Here, 15 crystals that contain magnesium are candidates for a band gap of 5.943 eV, with a tolerance of 0.200 eV. Their band gaps are calculated singly with rSCAN, run in VASP, until one fits. The table below lists the candidates together with their volume per atom, as obtained in earlier calculations.

```
candidate           volume per atom (Å³)
MgScGaC2 (P-4m2)                  14.483
MgSe (NiAs type)                  20.404
MgZnSe2 (P3m1)                    24.434
YMg (CsCl type)                   27.607
Mg2InTl (F-43m)                   24.890
MgS2 (P6_3/mmc)                   20.292
MgSiO3 (Cmcm)                      8.058
MgZnAl4O8 (F-43m)                  9.371
Li2MgC2O6 (R-3)                    8.950
MgZnW2O8 (P2)                     10.887
Mg4Te2SeS (Pm)                    28.592
Mg3Sb (Cu3Au type)                22.381
Mg2Ge3 (C2/m)                     19.179
MgTe (zinc blende)                33.739
MgTe2 (P6_3/mmc)                  32.980
```

Among crystals that contain magnesium, previous calculations indicate that a larger volume per atom usually goes with a smaller band gap. This trend informs which candidate to examine next.

Beginning with Li2MgC2O6, the band gap is found to be 5.160 eV.

Since the value is too low, the next candidate should have a smaller volume per atom. MgSiO3, with 8.058 Å³, gives 6.043 eV.

With this value close to 5.943 eV, the search has found its crystal after two runs.